## Adjustment of pressure to reach a set lattice parameter b for MgSn5O6 (Pm)

This search determined the pressure at which the lattice parameter b of MgSn5O6 (Pm) equalled 3.1353 Å within 0.0030 Å, using r2SCAN+D3(BJ) in VASP 6.6.1. At no setting other than 0, 2.5, 5 and 7.5 GPa was a run possible.

A first calculation at 7.5 GPa yielded 3.1299 Å.
It was known that pressure usually shortens the lattice parameters. As the value was too low, 2.5 GPa was chosen next, and it gave 3.1593 Å.
The runs at 2.5 GPa and 7.5 GPa enclosed the target. A run at 5 GPa, lying between them, gave 3.1441 Å.
The results for the neighbouring settings 5 GPa and 7.5 GPa lay on either side of 3.1353 Å, and both were outside the tolerance. The closest was 3.1299 Å, obtained with 7.5 GPa. Interpolating linearly between the two results gave about 6.5 GPa for the target.